The aim was to find the biaxial strain in the (001) plane that brings the maximum zone-centre phonon frequency without LO shift of Ga3InN4 (P-4m2) to 611 cm⁻¹, within a tolerance of 2 cm⁻¹, on the basis of SevenNet-l3i5 calculations carried out in SevenNet. Runs can be carried out only at -1.2, 0, +1.2 and +2.4 %, with no intermediate settings.

At 0 %, the initial run returns 639 cm⁻¹. This is too high, and since a single run does not show which direction to take, a second run was made at −1.2 %, giving 653 cm⁻¹. From a straight line through the last two points, the target should lie at roughly +2.4 %. The run at +2.4 %, the nearest setting available, yields 611 cm⁻¹. This agrees with the target of 611 cm⁻¹ within the tolerance, and the search therefore ends here.